**Target density for TaN (P-62m): search over share of Ta replaced by Nb**

Calculations with MACE-MPA-0 in MACE are used to determine the share of Ta replaced by Nb at which the density of TaN (P-62m) equals 10.161 g/cm³, within 0.500 g/cm³. Runs can be performed at 0, 16.7, 50, 83.3 and 100 %, and at no other setting.

The search starts at 0 %, with a result of 14.500 g/cm³. The first run used the extreme setting at one end of the available range, and its value was already too high. Only settings on one side of it could therefore bring the value down, and the next run used 16.7 %, which gave 13.402 g/cm³.

From a straight line through the two latest runs, the target lies at about 66 %. The nearest setting available is 50 %. It gives 11.045 g/cm³. The direction was correct but the step too small. Continuing to 83.3 % gives 8.781 g/cm³. The search ends without a match. The settings 50 % and 83.3 % are adjacent, and their results bracket the target of 10.161 g/cm³, yet both fall outside the tolerance. The closest result, 11.045 g/cm³, belongs to 50 %. A straight line between the two results meets the target at approximately 63 %.

The table below lists all runs described above, in the order in which they were made.

| share replaced (%) | density (g/cm³) |
|---|---|
| 0 | 14.500 |
| 16.7 | 13.402 |
| 50 | 11.045 |
| 83.3 | 8.781 |